Using PBEsol in GPAW, we calculate the maximum zone-centre phonon frequency without LO shift of 12 crystals of two elements one by one until one reaches 173.4 cm⁻¹, within 10.0 cm⁻¹.

The table below lists the volume per atom of each candidate, taken from earlier calculations.

```
candidate           volume per atom (Å³)
Lu2O3 (P-3m1)                       12.5
Fe3Sb (Cu3Au type)                  13.4
AlRh2 (I4/mmm)                      13.5
CsI (rock salt)                     55.8
AlAs (rock salt)                    18.1
NaZn2 (P6/mmm)                      17.9
TaN (WC type)                       10.7
CeTe (rock salt)                    30.2
YPt3 (Cu3Au type)                   16.8
TaTe4 (P4/mcc)                      28.5
InS (I4/mcm)                        23.9
Al2Ni (I4/mmm)                      13.2
```

For crystals of two elements, previous results suggest a simple guide: where the volume per atom is larger, the maximum zone-centre phonon frequency without LO shift is mostly lower. The candidates are picked with this in mind.

We begin with AlAs. Its maximum zone-centre phonon frequency without LO shift comes out as 195.3 cm⁻¹. The value is too high. A larger volume per atom should help, so InS (23.9 Å³) is next. Its result is 334.1 cm⁻¹. With InS the value moved away from the target. The volume per atom is a useful guide but not a complete one, so we continue. Since the result lies above the target, we turn to a crystal with a larger volume per atom. This is CeTe, at 30.2 Å³, and it gives 167.1 cm⁻¹. That is within the tolerance of the target, and this crystal is the one we wanted.